Selecting one of the crystals of space group Cmmm by its Fermi velocity

Among 13 crystals of space group Cmmm, I looked for one with a Fermi velocity of 3.478 ×10⁵ m/s within 0.100 ×10⁵ m/s, calculating the Fermi velocity with PBEsol in VASP 6.6.1 for one candidate at a time. I took the crystal structures from earlier relaxations performed with PBE. The mean atomic mass of each candidate is already known and is listed in the table below.

| candidate | mean atomic mass (u) |
|---|---|
| ZrHfSi2 | 81.5 |
| WMo | 139.9 |
| ZrTi2O | 50.7 |
| TiTaSi2 | 71.2 |
| TiVSi2 | 38.7 |
| Ta3Nb | 158.9 |
| VMoSi2 | 50.8 |
| MnW | 119.4 |
| FeRu | 78.5 |
| HfTaSi2 | 103.9 |
| TaMo | 138.4 |
| TiRe | 117.0 |
| Fe3Co | 56.6 |

Within crystals of space group Cmmm, earlier calculations show that the Fermi velocity mostly rises together with the mean atomic mass, such that a higher mean atomic mass means a higher Fermi velocity. The search followed this trend. I began with TiTaSi2 and found a Fermi velocity of 4.610 ×10⁵ m/s. The result lies above the target, which calls for a lower mean atomic mass. I took TiVSi2, at 38.7 u, and its calculation gave 3.292 ×10⁵ m/s. A linear estimate from the last two results places the target near a mean atomic mass of 43.3 u. The nearest remaining candidate is ZrTi2O, with 50.7 u, which gave 2.843 ×10⁵ m/s. With ZrTi2O, the value went the wrong way, despite the rule of thumb. I conclude that the mean atomic mass is not all that counts, and I continued with the remaining candidates. Since the result is below the target, the next candidate was Fe3Co, with a higher mean atomic mass of 56.6 u. This gave 3.503 ×10⁵ m/s. This agrees with 3.478 ×10⁵ m/s within the tolerance, so no further candidates needed to be examined.